The search seeks, among 13 crystals of four elements, one with a density of 4.991 g/cm³ to within 0.300 g/cm³, calculating each candidate in turn with PET-MAD-S 1.6 in UPET 0.3.1. For each candidate the mean atomic mass is known beforehand:

| candidate | structure | mean atomic mass (u) |
|---|---|---|
| YTaPb2F12 | C222 | 57 |
| CdSnTeSe | P4/mmm | 109 |
| Cs2SnPbCl6 | P4/mmm | 80 |
| ZnBeTeSe | P3m1 | 70 |
| GaInAsP | Pm | 73 |
| LiAl2AgSe4 | I-4 | 61 |
| Zn3Sn2PbAs6 | P-4m2 | 91 |
| HfTaNb2Si4 | Pmm2 | 82 |
| VW2CN2 | P3m1 | 76 |
| Ga5In3As4N4 | P3m1 | 66 |
| YInPt2As | P4/nmm | 134 |
| YPt2PbP | P4/nmm | 143 |
| Al2GaIn2P5 | R3m | 51 |

The choice is guided by earlier results for crystals of four elements, in which the density is mostly higher where the mean atomic mass is higher. The first candidate, CdSnTeSe, gives a density of 6.569 g/cm³. Too high, so the search turns to a lower mean atomic mass, choosing Zn3Sn2PbAs6 (91 u), which gives 5.856 g/cm³. A straight line through the last two results puts the target at a mean atomic mass of about 69 u. Of those left, ZnBeTeSe comes nearest (70 u) and gives 5.100 g/cm³. This crystal is therefore the one sought, and the search ends.